Calculations with PBE in VASP 6.6.1 were used to find the biaxial strain in its plane at which the film height of MoO3 (single layer) came to 6.48 Å, to within 0.02 Å. Runs were available for -1.6, -0.8, 0, +0.8 and +1.6 %, and only for these.

Starting at +1.6 %, the calculation returned 6.26 Å.

Next came 0 %, which gave 6.38 Å. It was chosen because the first run, made at an extreme setting, had given a value that was too low, leaving settings on one side only.

A straight line through the last two runs reached the target at about -1.33 %. The nearest available setting was -1.6 %, which gave 6.54 Å.

Taking a straight line through the previous two runs, the target lay at about -1.00 %. -0.8 % was the nearest setting available and gave 6.45 Å.

Between the neighbouring settings -1.6 % and -0.8 %, the results bracketed the target of 6.48 Å, yet neither lay within the tolerance. The nearer of the two was -0.8 %, at 6.45 Å. Interpolating in a straight line gave about -1.07 % for the target.